The aim is to find the strain along [0001] under uniaxial stress at which the mean nearest-neighbour distance of GaAlAs2 (R3m) equals 2.4596 Å to within 0.0007 Å. Calculations were performed with PET-OMat-S+D3(BJ) in UPET. The computed settings are restricted to -1.5, -0.75, 0, +0.75 and +1.5 %.

Starting at 0 %, the calculation gives 2.4554 Å. Because stretching a crystal usually moves its atoms apart and the present value is too low, setting +0.75 % was taken next. It gave 2.4592 Å. This is within the tolerance, and the search ends after two runs.